Finding a crystal with the wanted band gap among crystals that contain calcium

The question was which of 12 crystals that contain calcium had a band gap of 4.8 eV, within 0.2 eV. I calculated the band gap for one candidate at a time with PBE in CP2K 2026.2. The geometries came from an earlier relaxation with r2SCAN.

The mean atomic mass of each candidate was already known and is listed below.

<table>
<tr><th>candidate</th><th>structure</th><th>mean atomic mass (u)</th></tr>
<tr><td>SrCaZrTiO6</td><td>F-43m</td><td>36</td></tr>
<tr><td>Ca4Nb2O9</td><td>P-3m1</td><td>33</td></tr>
<tr><td>CaZr2PbO6</td><td>I-42m</td><td>53</td></tr>
<tr><td>SrCaPb6</td><td>P4/mmm</td><td>171</td></tr>
<tr><td>Ba2CaMoO6</td><td>Fm-3m</td><td>51</td></tr>
<tr><td>CaMg3Te8</td><td>R-3</td><td>94</td></tr>
<tr><td>CaCO3</td><td>Pnma</td><td>20</td></tr>
<tr><td>CaPb3</td><td>Cu3Au type</td><td>165</td></tr>
<tr><td>CaZn2Sb2</td><td>P-3m1</td><td>83</td></tr>
<tr><td>CaMgF4</td><td>P4/mmm</td><td>23</td></tr>
<tr><td>SrCaZn4P4</td><td>C2/m</td><td>51</td></tr>
<tr><td>CaHf2O5</td><td>Cmcm</td><td>60</td></tr>
</table>

Earlier results for crystals that contain calcium showed that those with a higher mean atomic mass mostly had a smaller band gap, so I used that to guide the choice. My first pick was CaPb3, with a result of 0.0 eV. Too low, so I moved to a lower mean atomic mass and tried Ba2CaMoO6, whose mean atomic mass is 51 u. The result was 2.2 eV. Since the value was too low, I went for CaCO3, with a lower mean atomic mass of 20 u. It came out at 4.8 eV. The result was within the tolerance, so the search among the crystals ended here after three runs.